### Finding a crystal with the wanted bulk modulus among crystals of space group P4/nmm

Which of these 11 crystals of space group P4/nmm reaches a bulk modulus of 78.8 GPa, within 6.0 GPa? We find out by running PET-OMat-S in UPET on one candidate after another.

We start from known values. Earlier calculations give the following mean nearest-neighbour distances:

| candidate | mean nearest-neighbour distance (Å) |
|---|---|
| TiVCo4Sn2 | 2.610 |
| LiMnAs | 2.513 |
| GaIrRe6 | 2.674 |
| LiBeSb | 2.648 |
| CoCu4Ag2Rh | 2.622 |
| MoO3 | 1.803 |
| YTiSn | 2.982 |
| ZrCuPb2 | 2.911 |
| NaHgSb | 3.093 |
| NaMgSb | 3.008 |
| Cu3Mo2 | 2.582 |

Earlier results give a guide for crystals of space group P4/nmm: when the mean nearest-neighbour distance is larger, the bulk modulus is mostly lower.

First up is NaHgSb, with a bulk modulus of 22.9 GPa. Below the target, so we choose ZrCuPb2, whose mean nearest-neighbour distance of 2.911 Å is smaller, and obtain 76.7 GPa. That matches 78.8 GPa within the tolerance, so this crystal is our answer.